At which strain along [11-20] under uniaxial stress would the volume per atom of LaH2F (P6/mmm) come to 16.70 Å³, within 0.01 Å³? We answered this with LDA runs in CP2K. The available runs covered -0.8, 0, +0.8 and +1.6 % and no other settings.

The first run, at -0.8 %, gave 16.61 Å³. The value was too low. Since stretching a crystal usually gives it more volume, the next run used +0.8 %, which gave 16.79 Å³. Following a straight line through the previous two runs to about 0.00 %, we ran at the nearest setting, 0 %, and obtained 16.70 Å³. It was within the tolerance, so the search stopped there.